**Finding a crystal with a specified electron affinity among films with (11-20) faces**

Among 15 films with (11-20) faces, one with an electron affinity of 4.567 eV (within 0.080 eV) is sought. Candidates are calculated one after the other with PBEsol in GPAW 26.7.0. Earlier calculations provide band gap for all candidates, as summarised below.

| candidate | crystal structure | film | band gap (eV) |
|---|---|---|---|
| NaNbO3(11-20) | R3c | 5.5 Å | 3.3 |
| InAuSe2(11-20) | R3m | 6.5 Å | 0.4 |
| LiCuBrCl(11-20) | P3m1 | 3.9 Å | 2.5 |
| Zn2TeS(11-20) | R3m | 6.1 Å | 1.7 |
| LuCuIN(11-20) | P3m1 | 7.4 Å | 1.4 |
| InAgS2(11-20) | P3m1 | 6.1 Å | 0.9 |
| Pb2SeS(11-20) | R-3m | 8.5 Å | 1.1 |
| Ga3SbAs2(11-20) | P3m1 | 8.2 Å | 0.8 |
| MgZnSe2(11-20) | P3m1 | 4.1 Å | 2.9 |
| Zn3TeSeS(11-20) | P3m1 | 6.0 Å | 1.8 |
| BaNiF6(11-20) | – | 11 Å, F at the surface | 1.1 |
| AlIn2P3(11-20) | P3m1 | 8.1 Å | 1.4 |
| AlInAsP(11-20) | P3m1 | 8.1 Å | 1.4 |
| AlSb(11-20) | – | 11 Å, Sb at the surface | 1.1 |
| Al2PN(11-20) | R3m | 3.4 Å | 2.7 |

Earlier results for films with (11-20) faces indicate that those with a larger band gap mostly have a smaller electron affinity, and the choice was guided by this. Pb2SeS(11-20) was calculated first and gives 3.563 eV. As the result is below the target, InAuSe2(11-20) was chosen next for its smaller band gap (0.4 eV). This gives 4.596 eV. This crystal is thus the one that was sought, found after two runs.